This section shows how to search a set of 16 crystals of two elements for a density of 5.1 g/cm³, within 0.5 g/cm³. The density of each candidate is calculated in turn with r2SCAN in the unnamed plane-wave code. The following table lists the known mean atomic mass of each crystal.

| candidate | structure | mean atomic mass (u) |
|---|---|---|
| VAu3 | Cu3Au type | 160 |
| Pt2Sn | I4/mmm | 170 |
| Ga2O3 | R3m | 37 |
| Mo2C | P-31m | 68 |
| ScSi | Cmcm | 37 |
| TiNi3 | Cu3Au type | 56 |
| NbP | rock salt | 62 |
| YSi2 | P6/mmm | 48 |
| CaAg | CsCl type | 74 |
| Si7Sn | P-43m | 39 |
| Ti3Sb | P6_3/mmc | 66 |
| Au3Pt | I4/mmm | 196 |
| ZrSi2 | I4/mmm | 49 |
| BaAu2 | P6/mmm | 177 |
| VCd3 | I4/mmm | 97 |
| Hf3Ru2 | P6_3/m | 148 |

To choose among the candidates, we can draw on earlier results for crystals of two elements. In these, crystals with a higher mean atomic mass mostly have a higher density.

Our starting candidate is Mo2C, whose density is found to be 9.1 g/cm³. This is too high, so we next choose a crystal with a lower mean atomic mass: ScSi, whose mean atomic mass is 37 u. It gives 3.4 g/cm³. A linear estimate from the last two results suggests a mean atomic mass of roughly 46 u. Among those left, YSi2 is the nearest, at 48 u. Its result is 4.2 g/cm³. The last two results define a straight line, which reaches the target at a mean atomic mass of approximately 60 u. The remaining candidate nearest to this is NbP, with 62 u, and it gives 6.3 g/cm³. If we draw a straight line through the last two results, we expect the target near a mean atomic mass of 54 u. The closest remaining crystal is TiNi3 (56 u), which yields 8.2 g/cm³. Here the rule of thumb fails: the result for TiNi3 is further from the target. The mean atomic mass is a useful guide, but not a complete one. Since the value is too high, the next candidate should have a lower mean atomic mass. We take ZrSi2 (49 u) and find 5.0 g/cm³. This crystal meets the target within the tolerance, which concludes the search.